# Tuning the volume per atom of FeCo (CsCl type) by pressure

Calculations with MACE-MPA-0 in MACE are used to find the pressure that brings the volume per atom of FeCo (CsCl type) to 11.48 Å³, within 0.03 Å³. Calculations can be done at 0, 3, 6 and 12 GPa and at no other setting.

The first run, at 12 GPa, gives 11.06 Å³. It is known that pressure lowers the volume per atom. With the current value too low, the search continues at 6 GPa, which yields 11.35 Å³. A straight line through the last two runs reaches the target at about 3.3 GPa. The nearest setting available is 3 GPa, which gives 11.50 Å³. With this value the target of 11.48 Å³ is met, and no further run is needed.